# Tuning the volume per atom of AgGaS2 (I-42d) by biaxial strain in the (110) plane

Target: volume per atom of AgGaS2 (I-42d) equal to 21.64 Å³, within 0.04 Å³. The biaxial strain in the (110) plane needed is found from HSE06 calculations in VASP 6.6.1. Runs are possible only at the following settings: -1.6, -0.8, 0, +0.8 and +1.6 %.

The search begins at 0 %, which gives 21.71 Å³.

The value so far is too high. Since stretching a crystal usually gives it more volume, the next setting was taken on the side this indicates: -0.8 %, which gave 21.52 Å³. The results for the neighbouring settings -0.8 % and 0 % enclose the target of 21.64 Å³, but neither lies within the tolerance, so no suitable setting was found. The nearer of the two is 0 %, which gave 21.71 Å³. Interpolating linearly, the target is reached at about -0.29 %.